Calculations with SevenNet-0 in SevenNet 0.13.0 are used to locate the strain along [001] under uniaxial stress at which Zn5Te2Se3 (Imm2) has a volume per atom of 25.869 Å³, within 0.010 Å³. Calculations are available only at -1, 0, +1 and +2 %.

At 0 %, the starting point, the value is 25.894 Å³.
So far the value is too high. It is known that stretching a crystal usually gives it more volume. The next run accordingly used -1 % and obtained 25.846 Å³.
The neighbouring settings -1 % and 0 % give results on either side of 25.869 Å³, both outside the tolerance. No setting in the search satisfies it. The best available is -1 %, with 25.846 Å³, while a linear estimate puts the target at about -0.5 %.